Which of the crystals of three elements has the wanted band gap

Which of 13 crystals of three elements has a band gap of 1.87 eV, within 0.20 eV? The band gap is calculated with PBE+D3(BJ) in the unnamed plane-wave code, one candidate at a time.

Earlier calculations give the volume per atom of each candidate, as listed in the table below.

```
candidate,volume per atom (Å³)
CsTa2S4 (P-6m2),21.2
BaTiO3 (P4mm),12.9
SnAs2Se2 (P-3m1),28.4
HfSiO4 (I4_1/amd),10.9
MgH2O2 (P-3m1),8.0
Tl2Te2O (P-3m1),24.8
KMgF3 (cubic perovskite),13.0
AgInTe2 (I-42d),33.5
Ga8Se3S5 (Pm),22.7
TaCuF3 (cubic perovskite),14.6
KBF3 (P3m1),14.9
PCS4 (I4/mmm),15.4
Ba2HfO4 (I4/mmm),16.7
```

Earlier results for crystals of three elements show that those with a larger volume per atom mostly have a smaller band gap. This guides the choice.

Our first choice is KBF3, and its band gap is 0.00 eV.

Too low. A smaller volume per atom should help, so the next candidate is MgH2O2, with a volume per atom of 8.0 Å³. It gives 4.50 eV.

A linear estimate based on the last two results points to a volume per atom of about 12.0 Å³. We take BaTiO3, whose volume per atom of 12.9 Å³ is closest among those left, and get 1.87 eV.

Since this result lies within the tolerance, this crystal is the one sought.